The task: among 12 crystals that contain gallium, find one with a bulk modulus of 184.85 GPa, within 5.00 GPa. Each candidate is calculated in turn with PET-MAD-S 1.6 in UPET 0.3.1. From earlier calculations, we already have the volume per atom for each candidate:

```
candidate   structure  volume per atom (Å³)
GaAlP2           P3m1                 20.43
Ga4SbAsP2          Cm                 22.89
GaCuSeS          P3m1                 20.62
LiGa2          P6/mmm                 16.72
GaInAsN        Pmc2_1                 18.72
GaTlAsP          Pmm2                 25.13
GaCuSeS           P-4                 20.19
YScAl3GaN6         C2                 10.01
Ga3In2As5          C2                 24.95
Sc3AlGa4P8       Fmm2                 22.45
YSc4GaN6         Cmmm                 11.68
AlGa5As2N4       P3m1                 14.53
```

For crystals that contain gallium, earlier results help. When the volume per atom is larger, the bulk modulus is mostly lower. The choice follows this trend.

For Ga3In2As5, the first candidate, the calculation gives 58.90 GPa. That is too low. So a crystal with a smaller volume per atom comes next: AlGa5As2N4, whose volume per atom is 14.53 Å³. It gives 122.09 GPa. Below target, so the search turns to a smaller volume per atom. YScAl3GaN6 has 10.01 Å³ and gives 218.08 GPa. A straight line through the last two results puts the target at a volume per atom of about 11.57 Å³. Of those left, YSc4GaN6 comes nearest, at 11.68 Å³. It gives 185.48 GPa. The result matches 184.85 GPa within the tolerance. The search among the crystals stops here.